Which of 14 phosphorus-doped crystals that contain oxygen has a substitution energy of 4.1 eV, within 0.4 eV? The substitution energy is calculated for one candidate at a time with PBEsol in the unnamed code.

Previous calculations supply the change in volume per atom for all candidates. They are listed below.

| candidate | crystal structure | defect | change in volume (%) |
|---|---|---|---|
| RuO3 | P6_322 | P-doped, cell of 24 atoms | 3.474 |
| LaSc2RuO6 | R3 | P-doped, cell of 40 atoms | 3.393 |
| TiO2 | Pnma | P-doped, cell of 24 atoms | 5.037 |
| MoBi6O12 | R-3 | P-doped, cell of 38 atoms | 3.937 |
| TiBi2O5 | Cmc2_1 | P-doped, cell of 32 atoms | 3.669 |
| WPbO4 | I4_1/a | P-doped, cell of 24 atoms | 4.565 |
| VTlO3 | Pbcm | P-doped, cell of 40 atoms | 2.091 |
| Al2O3 | R-3c | P-doped, cell of 40 atoms | 4.904 |
| Zn2CuAs2O8 | P-1 | P-doped, cell of 26 atoms | −2.019 |
| TiV3O8 | Cmmm | P-doped, cell of 24 atoms | 12.134 |
| RuWO4 | P-42_1m | P-doped, cell of 24 atoms | 4.309 |
| Li2O | antifluorite | P-doped, cell of 48 atoms | 6.246 |
| Ca2Ta2O7 | Fd-3m | P-doped, cell of 44 atoms | 3.027 |
| Ba3In2SeO5 | P4/mmm | P-doped, cell of 44 atoms | 0.135 |

Earlier work on phosphorus-doped crystals that contain oxygen shows a common tendency. Those with the larger change in volume per atom mostly also have the higher substitution energy. The next candidate is chosen with this in mind.

For P-doped WPbO4, the first candidate, the calculation yields 5.6 eV.

Too high a result points to a crystal with a smaller change in volume per atom. The choice is P-doped LaSc2RuO6, with 3.393 %. It yields 4.2 eV.

With this result the target is met within the tolerance. This crystal is the answer, and the search took two runs.